**Matching a required bulk modulus within a set of crystals that contain cadmium**

The aim is to find, among 15 crystals that contain cadmium, one with a bulk modulus of 43.9 GPa to within 3.0 GPa. I compute the bulk modulus for one candidate at a time using PET-OMAD-S in UPET 0.3.1.

The volume per atom of each candidate is known from earlier calculations and is listed in the table below.

```
candidate	volume per atom (Å³)
CdPt2Sn (P-6m2)	19.891
Ti2CdSi (Imma)	15.915
MgCdHgSe3 (P3m1)	27.686
ZnCdHgTe3 (Cm)	32.136
MgCd2S3 (P3m1)	23.994
Zn2Cd3Se2S3 (R3m)	23.765
ZnCd6S7 (Cm)	23.861
ZnCd3Te4 (P-4m2)	32.619
Zn2Cd4Se3S3 (Pm)	24.455
Cd3Pd3Bi2 (Pm)	20.081
Na2Cd3Se3S (R3m)	26.835
BeCd3Se2S2 (P3m1)	23.564
CsRbCd8As6 (P2/m)	26.962
Mg2ZnCd3Se5S (P3m1)	25.934
Zn3CdTe2S2 (Cmm2)	24.749
```

I guide the selection by a trend seen in earlier results for crystals that contain cadmium: a larger volume per atom mostly comes with a lower bulk modulus.

MgCdHgSe3 is calculated first and gives 48.2 GPa. The value lies above the target, so I select ZnCdHgTe3, with a larger volume per atom of 32.136 Å³. I find 42.9 GPa. This crystal matches the target of 43.9 GPa within the tolerance, so it is the one I was looking for. The search took two runs.